Out of 13 crystals of space group R3m that contain silicon, we want one whose Young's modulus comes to 43 GPa, with a tolerance of 10 GPa. The Young's modulus is computed with PET-OMAD-S in UPET 0.3.1, one candidate after another. We start from the mean nearest-neighbour distance of each candidate, which earlier calculations provide. The table shows the values.

\begin{tabular}{lr}
\hline
candidate & mean nearest-neighbour distance (Å) \\
\hline
Si7GeC8 & 1.891 \\
HfSiC2 & 1.966 \\
LiSiGe & 2.495 \\
Si7PbC8 & 1.901 \\
ZnSiBiAs & 2.455 \\
Ti4PdPt3SiSn3 & 2.579 \\
TaSiC2 & 1.958 \\
Mg4Si3SnN8 & 1.827 \\
Si2Ge3Sn2C & 2.275 \\
Cd4HgRh2Si & 2.644 \\
ZnSiSb2 & 2.576 \\
Si5Sn3 & 2.454 \\
Zr2Ta3Si2C3 & 2.308 \\
\hline
\end{tabular}

For crystals of space group R3m that contain silicon, earlier results suggest that the mean nearest-neighbour distance and the Young's modulus move in opposite directions: a larger mean nearest-neighbour distance mostly means a lower Young's modulus. The choice of candidate follows this rule.

For LiSiGe, the first crystal we try, the result is 68 GPa. We are above the target. The next crystal, ZnSiSb2, has a larger mean nearest-neighbour distance (2.576 Å) and gives 51 GPa. This is the crystal we were looking for, so the search stops here.